Search over strain along [010] under uniaxial stress for Si4GeC3 (Cm): the transverse strain should come to -0.33 % within 0.03 %. Calculations: MACE-MPA-0, MACE. Runs are limited to -1.5, -0.75, +0.75 and +1.5 %.

First run at -1.5 %: 0.35 %. The last result is too high, and a crystal that is stretched in one direction usually shrinks across it. The next run therefore uses +0.75 % and gives -0.17 %.

A straight line through the last two runs reaches the target at about +1.44 %. Nearest available setting: +1.5 %, giving -0.34 %. This meets the target within the tolerance, and no further runs are needed.